### Target uniaxial stress for NiPd2RuSi4 (Pm): scan of strain along [100] under uniaxial stress

Which strain along [100] under uniaxial stress gives NiPd2RuSi4 (Pm) a uniaxial stress of 3.58 GPa within 0.40 GPa? Runs with PBE in CP2K answer this. Only the settings -2.4, -1.2, +1.2 and +2.4 % are available for runs.

At +1.2 % the value is 1.94 GPa.

As more stretching needs more tensile stress, a value that is too low points to +2.4 %. That run gives 3.79 GPa.

That matches 3.58 GPa within tolerance, and the search stops here, after two runs.

Interpolation between runs puts exactly 3.58 GPa at about +2.26 %.